Which strain along [010] under uniaxial stress brings PtSi (Pnma) to the wanted density?

We look for the strain along [010] under uniaxial stress at which the density of PtSi (Pnma) reaches 12.40 g/cm³, within 0.01 g/cm³, and answer this with PBEsol calculations in VASP 6.6.1. At present the workflow accepts just the settings -1, 0, +1 and +2 %.

The first run, at 0 %, gives 12.44 g/cm³. The result so far is too high. Since stretching a crystal usually lowers its density, the search moves to +2 %, which gives 12.37 g/cm³. The last two runs define a straight line that meets the target at roughly +1.1 %. We take +1 %, the nearest available setting, and obtain 12.40 g/cm³. The value is close enough to 12.40 g/cm³, so no further runs follow.